Our goal is a minimum direct gap of 3.092 eV for NaLiNb2O6 (R3), within 0.005 eV, and the setting we can change is the shear strain between [0001] and [11-20]. We find it by running PBE calculations in GPAW 26.7.0. These calculations did not relax the structures themselves. The structures had already been relaxed with PBEsol. The settings available to us are limited to 0, +0.75, +1.5 and +2.25 %, so the search has to stay within these values.

The first run, at 0 %, gives 3.191 eV. With +1.5 %, the next run gives 3.125 eV. We chose this setting because the first run, made at one end of the range, gave a value that was too high, which leaves only the settings on one side. A straight line through the last two runs reaches the target at about +2.25 %. The nearest setting available is +2.25 %, and it gives 3.091 eV. That result lies within the tolerance, and we can stop here. The search took three runs.